## MgO (zinc blende): mean nearest-neighbour distance as a function of thickness of a film with (110) faces

For MgO (zinc blende), the thickness of a film with (110) faces was sought at which the mean nearest-neighbour distance equalled 1.915 Å to within 0.001 Å. The mean nearest-neighbour distance was calculated with LDA using VASP. Runs were possible only at the following settings: 6.4, 8, 9.6 and 11.2 Å.

Starting at 11.2 Å, the calculation gave a value of 1.922 Å. Because the opening run sat at an extreme of the range and its result exceeded the target, the search continued from the one side left open. Setting 8 Å was tried next and yielded 1.909 Å.

As the target was between the results obtained at 8 Å and 11.2 Å, the setting 9.6 Å was tried next, giving 1.915 Å. This value satisfied the tolerance set for the target, and the search finished after three runs in total.

All runs from the preceding account are collected in the table below, in chronological order.

\begin{tabular}{lr}
\hline
thickness (Å) & mean nearest-neighbour distance (Å) \\
\hline
11.2 & 1.922 \\
8 & 1.909 \\
9.6 & 1.915 \\
\hline
\end{tabular}